## Which biaxial strain in the (001) plane brings GaSb (zinc blende) to the wanted density?

At which biaxial strain in the (001) plane does the density of GaSb (zinc blende) come to 5.812 g/cm³, within 0.010 g/cm³? We run PBEsol calculations in Quantum ESPRESSO 7.5 to find out. We restrict the search to -3.6, -2.4, -1.2 and 0 %, since the setup allows runs at these settings only.

The first run, at 0 %, gives 5.572 g/cm³. The last run leaves the value too low. It is known that stretching a crystal usually lowers its density. Accordingly, the next run takes -1.2 %, giving 5.651 g/cm³. A straight line through the last two runs reaches the target at about -3.6 %. The nearest available setting is -3.6 %, and it gives 5.814 g/cm³. That meets the tolerance, and the search for 5.812 g/cm³ ends here.